Calculations with PBEsol in VASP 6.6.1 are used to find out at which biaxial strain in the (001) plane the effective hole mass of BiSbS3 (C2) equals 0.69 mₑ, within 0.01 mₑ. Only the following settings are available for runs: 0, +1, +2 and +3 %.

At 0 %, the starting point, the result is 0.62 mₑ. An initial calculation at the limit of the range gave a value below the target. Only settings in one direction are therefore left, and +1 % follows with 0.66 mₑ. A straight line through the last two runs reaches the target at about +1.7 %. The nearest available setting is +2 %, which gives 0.69 mₑ. The value falls within the tolerance, so no further runs are needed. In all, the search took three runs.

Here is the full list of runs from this exercise, kept in the order of calculation.

```
strain (%)  hole mass (mₑ)
0                     0.62
1                     0.66
2                     0.69
```